# Screening sheets that contain tellurium for a chosen electron affinity

The task is to find which of 12 sheets that contain tellurium reaches an electron affinity of 3.9 eV ±0.1 eV. Candidates are run one by one with PBE+D3(BJ) in Quantum ESPRESSO. Previous calculations provide the mean nearest-neighbour distance for each candidate, listed below.

| candidate | form | mean nearest-neighbour distance (Å) |
|---|---|---|
| Sb2Te3 | 3 layers | 3.03 |
| InCuTe2 | 2 layers | 2.79 |
| Bi2Te3 | turned 180°, Te over Te | 3.09 |
| Sb2Te2Se | 3 layers | 2.98 |
| GaTe | 2 layers | 2.56 |
| In4Te2SeS | single layer | 2.67 |
| Ga2TeSe | 2 layers | 2.51 |
| InTe | turned 180°, Te over In | 2.82 |
| BiSbTe2S | single layer | 2.96 |
| Li2TeO3 | 2 layers | 1.90 |
| BiSbTeSe2 | 3 layers | 2.90 |
| BiSbTe3 | turned 180°, Te over a deeper Te | 3.05 |

For sheets that contain tellurium, previous calculations show mean nearest-neighbour distance and electron affinity mostly rising together: a larger mean nearest-neighbour distance, a larger electron affinity. The choice follows from that.

1. I started with Li2TeO3. Its electron affinity comes out as 2.1 eV.
2. Fell short. Next, InTe, whose mean nearest-neighbour distance is larger at 2.82 Å, gives 4.1 eV.
3. Above the target. A smaller mean nearest-neighbour distance is tried with In4Te2SeS (2.67 Å), which gives 4.2 eV.
4. The result of In4Te2SeS moved away from the target, so the mean nearest-neighbour distance is only part of the picture. Since the value is too high, the next candidate is Ga2TeSe, whose mean nearest-neighbour distance is smaller (2.51 Å). Result: 3.9 eV.

That is the one, so no further candidates need to be checked.